**Search among crystals of space group Cm for a given band gap**

Sought: a crystal, out of 12 crystals of space group Cm, whose band gap is within 0.20 eV of 1.69 eV. Method: r2SCAN. Program: VASP 6.6.1. One candidate per run. All structures had been relaxed with PBEsol before these calculations.

Each candidate is listed with its mean atomic mass, which is already known.

| candidate | mean atomic mass (u) |
|---|---|
| In5Ag3Au2Bi2 | 142.5 |
| Bi2Sb2P3Cl3 | 86.1 |
| Rb2BrClO6 | 38.2 |
| Al3Ga2In3P8 | 50.8 |
| Si2Sn | 58.3 |
| LiLu4CuAg2S8 | 77.7 |
| Ga2AsN | 57.1 |
| Cs2BrClO6 | 47.7 |
| Sc3AlB2N6 | 22.3 |
| Zn3Hg2Te3S2 | 104.4 |
| K2BrClO6 | 29.0 |
| HfMoAs4 | 95.7 |

For crystals of space group Cm, earlier results indicate that the band gap is mostly smaller when the mean atomic mass is higher. This is used to select candidates.

The search begins with HfMoAs4, for which the calculated band gap is 0.00 eV. Below target, so the next choice is Si2Sn, with a lower mean atomic mass of 58.3 u. It yields 0.47 eV. Too low. Moving to a lower mean atomic mass, Rb2BrClO6 (38.2 u) is calculated next and gives 4.33 eV. Linear estimate from the last two points: target at a mean atomic mass of about 51.9 u. Closest remaining candidate: Al3Ga2In3P8, at 50.8 u. Result: 1.70 eV. With a deviation from 1.69 eV inside the tolerance, this crystal is the one sought.